Refractive index at 193 nm across crystals of four elements: a search for a target value

Among 11 crystals of four elements, we look for a refractive index at 193 nm of 2.03 within 0.03, computing each candidate with TASK in VASP 6.6.1. A relaxation with r2SCAN precedes these calculations and fixes the structures. Earlier calculations give the band gap for every candidate, as the following table shows.

```json
[
  {"candidate": "HfSnPb2O6 (P4/mmm)", "band gap (eV)": 3.84},
  {"candidate": "ZnCu2GeS4 (I-4)", "band gap (eV)": 1.43},
  {"candidate": "NbSnPb2O6 (P4/mmm)", "band gap (eV)": 0.00},
  {"candidate": "La2AlInO6 (R-3)", "band gap (eV)": 5.76},
  {"candidate": "LuScC3N6 (Cm)", "band gap (eV)": 3.08},
  {"candidate": "AlGa4In3N8 (Pm)", "band gap (eV)": 1.73},
  {"candidate": "Cu2HgGeS4 (I-42m)", "band gap (eV)": 0.68},
  {"candidate": "AlGa4In3Sb8 (Pm)", "band gap (eV)": 0.18},
  {"candidate": "Ba2HfTiO6 (P4/mmm)", "band gap (eV)": 2.69},
  {"candidate": "Ba2HfNbO6 (P4/mmm)", "band gap (eV)": 0.00},
  {"candidate": "La2ScAlO6 (R-3)", "band gap (eV)": 5.56}
]
```

Among crystals of four elements, a larger band gap mostly goes with a higher refractive index at 193 nm, according to earlier results. We use this to pick the next candidate.

We begin with HfSnPb2O6 and find 2.21.

This is too high, so we take a crystal with a smaller band gap next: Ba2HfTiO6, whose band gap is 2.69 eV. It gives 1.88.

A straight line through the two latest results points to a band gap near 3.21 eV. Of the candidates left, LuScC3N6 (3.08 eV) fits best. It gives 2.05.

This crystal is the one the search looks for, and the search ends after three runs.